Screening carbon-doped crystals for gap between filled and empty levels

The aim is a crystal among 9 carbon-doped crystals whose gap between filled and empty levels is 1.65 eV, within 0.07 eV. The gap between filled and empty levels is obtained with r2SCAN in GPAW 26.7.0 for one candidate after another.

The table lists the change in volume per atom of each candidate from earlier calculations.

```
candidate,crystal structure,defect,change in volume (%)
SiGe,wurtzite,"C-doped, cell of 48 atoms",-2.81
AlAs,zinc blende,"C-doped, cell of 32 atoms",-3.99
BN,wurtzite,"C-doped, cell of 36 atoms",0.86
B2PN,P-4m2,"C-doped, cell of 32 atoms",-4.03
Si5Ge2,Imm2,"C-doped, cell of 28 atoms",-4.79
Si2GeN4,Imma,"C-doped, cell of 28 atoms",1.17
Al5GaAs6,Pmm2,"C-doped, cell of 24 atoms",-5.06
Si3N4,I-43d,"C-doped, cell of 28 atoms",1.22
Ge3N4,I-43d,"C-doped, cell of 28 atoms",1.09
```

For carbon-doped crystals, earlier results link the change in volume per atom to the gap between filled and empty levels: where the change in volume per atom is larger, the gap between filled and empty levels is mostly larger. The choice of candidates follows this.

First, C-doped B2PN is calculated: 0.00 eV. Too low, so the search moves to a larger change in volume per atom. C-doped Si3N4, with 1.22 %, gives 1.67 eV. This is the crystal that was looked for, and the search ends.